This page records a search among 16 crystals with the half-Heusler structure for a minimum optical phonon frequency of 317.6 cm⁻¹, with a tolerance of 9.0 cm⁻¹. Each candidate is calculated in turn with PET-MAD-S 1.6 in UPET 0.3.1.

The mean nearest-neighbour distance of each candidate is already known from earlier calculations and is listed below.

| candidate | mean nearest-neighbour distance (Å) |
|---|---|
| MgAuSn | 2.7898 |
| LiAlSn | 2.7795 |
| ZrPtGe | 2.6733 |
| InPtSn | 2.7804 |
| InCuAu | 2.6982 |
| YPdGe | 2.7687 |
| HfPdSn | 2.7355 |
| TiNiSi | 2.3961 |
| PdPtSi | 2.4615 |
| TiPtGe | 2.5759 |
| LiZnN | 2.1094 |
| MgAgSb | 2.8190 |
| InIrP | 2.6242 |
| CaAuBi | 2.9988 |
| InAgSn | 2.9341 |
| AlCuRu | 2.4360 |

Earlier results for crystals with the half-Heusler structure show that those with a larger mean nearest-neighbour distance mostly have a lower minimum optical phonon frequency, which guides the choice.

We start with YPdGe, which gives 130.0 cm⁻¹. This is below the target, so we move to a crystal with a smaller mean nearest-neighbour distance, namely LiZnN (2.1094 Å), which gives 342.6 cm⁻¹. Since the value is too high, a crystal with a larger mean nearest-neighbour distance comes next. That is TiNiSi, at 2.3961 Å, and it yields 313.5 cm⁻¹. This crystal is the one sought, which ends the search after three runs.